### Which of the crystals that contain oxygen has the band gap I want?

I had 8 crystals that contain oxygen and wanted one with a band gap of 1.15 eV, give or take 0.20 eV. Using BLYP+D4 in the unnamed plane-wave code, I calculated the band gap for one candidate after another.

The table gives the mean atomic mass of each candidate, which I knew beforehand:

\begin{tabular}{lrr}
\hline
candidate & structure & mean atomic mass (u) \\
\hline
SiO2 & P1 & 20.03 \\
SrBiSbO6 & P312 & 57.15 \\
LaAlO3 & cubic perovskite & 42.78 \\
SiO2 & C2 & 20.03 \\
SrSb2O6 & P-31m & 47.46 \\
SiO2 & rutile & 20.03 \\
SrBi2O6 & P-31m & 66.84 \\
SiO2 & I4\_1/amd & 20.03 \\
\hline
\end{tabular}

Earlier results for crystals that contain oxygen show that those with a higher mean atomic mass mostly have a smaller band gap, and I used this to guide my choice.

The first candidate is SrSb2O6, and its band gap comes out as 2.75 eV.

The result is above the target, so I picked SrBi2O6, whose mean atomic mass is higher at 66.84 u. It gives 1.04 eV.

This is the crystal I was looking for, and the search ends after two runs.